Tuning the volume per atom of SrCd2As2 (P-3m1) by strain along [1-100] under uniaxial stress

For SrCd2As2 (P-3m1), the volume per atom should reach 25.33 Å³, give or take 0.02 Å³. The setting varied is the strain along [1-100] under uniaxial stress, and each run uses PBEsol in VASP. Runs are available only at the following settings: 0, +1, +2 and +3 %.

At 0 %, the starting point, the result is 25.08 Å³. So far the result is too low. It is known that stretching a crystal usually gives it more volume, which points the search toward +1 %. That run gives 25.20 Å³. Drawing a straight line through the last two results puts the target near +2.1 %. The closest setting on offer is +2 %, and it gives 25.32 Å³. The result lies within the tolerance, and the search is finished.